The target is a change in volume per atom of -34.275 % for TaNbSe5 (I4mm), with a tolerance of 1.000 %. The setting varied is the pressure. Each run uses PBEsol in VASP. Calculations are available only at 2, 4, 6 and 8 GPa.

A first calculation at 4 GPa yields -10.755 %.

The target is lower than this. To learn which way to go, a second run is made at 8 GPa. It yields -37.320 %.

The results at 4 GPa and 8 GPa bracket the target. A run at 6 GPa lies between them. It yields -34.190 %.

This value is close enough to the target. The search is complete.

An exact value of -34.275 % corresponds to about 6.05 GPa, by interpolation between the runs.